This section looks for the strain along [0001] under uniaxial stress at which the transverse strain of Ti2AlC (P6_3/mmc) is 0.176 %, within 0.030 %. All runs use r2SCAN in the unnamed plane-wave code. The accessible settings are limited to -2, -1, +1 and +2 %, and no intermediate values can be run.

Starting at +2 %, the result is -0.293 %. It is known that a crystal that is stretched in one direction usually shrinks across it. With the current value too low, the search moves to -1 %, and the run returns 0.166 %. That result lies within the tolerance, so the search stops here after two runs.